What biaxial strain in the (010) plane gives Au2IBr (Amm2) the strain normal to the plane we are after

The question was at which biaxial strain in the (010) plane the strain normal to the plane of Au2IBr (Amm2) reaches -0.27 %, to within 0.06 %. I've tried to answer it with PBE+D3(BJ) calculations in the unnamed code. We can run at -2, -1, +1 and +2 %, but not at anything in between or beyond those.

Starting at -2 %, I obtained 0.68 %. So far the value had come out too high. As a crystal that is stretched in a plane usually gets thinner across it, the sensible next step was -1 %, and that run gave 0.33 %. A straight line through the last two runs reaches the target at about +0.7 %. The nearest available setting is +1 %, which gave -0.28 %. That falls within the tolerance, so no further runs were needed.

In case it's useful, here is the full set of runs, in the order they were done.

```json
[
  {"strain (%)": -2, "normal strain (%)": 0.68},
  {"strain (%)": -1, "normal strain (%)": 0.33},
  {"strain (%)": 1, "normal strain (%)": -0.28}
]
```